The task is to find the biaxial strain in the (001) plane at which the in-plane stress of SnO2 (rutile) reaches −5.53 GPa, within 0.50 GPa. Calculations with LDA in CP2K 2026.2 answer it. Settings are fixed in advance. They are -1.6, -0.8, +0.8 and +1.6 %, and runs are possible at these only.

First run: at +1.6 %, the value is 4.73 GPa.
So far the result is too high. Since more stretching needs more tensile stress, the search moves to +0.8 %. That run gives 2.45 GPa.
The last two runs suggest, on a straight line, a setting of about −2.00 %. The nearest available one is −1.6 %. At −1.6 %, the value is −5.37 GPa.
The result meets the target of −5.53 GPa within the tolerance. The search stops after three runs.